The question is which biaxial strain in the (0001) plane brings the bulk modulus of ScGaN2 (P3m1) to 169.3 GPa, within 3.0 GPa. Calculations with PBEsol in Quantum ESPRESSO answer it. Runs are possible only at -3, -1.5, 0, +1.5 and +3 %.

The search starts at 0 %. The result is 157.2 GPa. This undershoots the target. A second setting, −3 %, tests the direction. The result is 180.9 GPa. The linear estimate from the last two runs is about −1.5 %. The closest setting on offer is −1.5 %. The result is 169.1 GPa. This matches the target within the tolerance. The search ends here.